On the choice of pressure for a specified lattice parameter a in PbSe (rock salt)

Calculations with PBE, carried out in GPAW, are used to find the pressure at which PbSe (rock salt) has a lattice parameter a of 6.147 Å, to within 0.003 Å. At settings other than 0, 0.5, 1 and 1.5 GPa, no runs could be done.

At 1 GPa, the first calculation yields 6.165 Å. The current result is too high, and pressure usually shortens the lattice parameters. This fixes the side on which the next setting is chosen. At 1.5 GPa the calculation gives 6.146 Å. The deviation from the target is now within the tolerance, and the search is concluded. A value of exactly 6.147 Å corresponds, by interpolation, to about 1.474 GPa.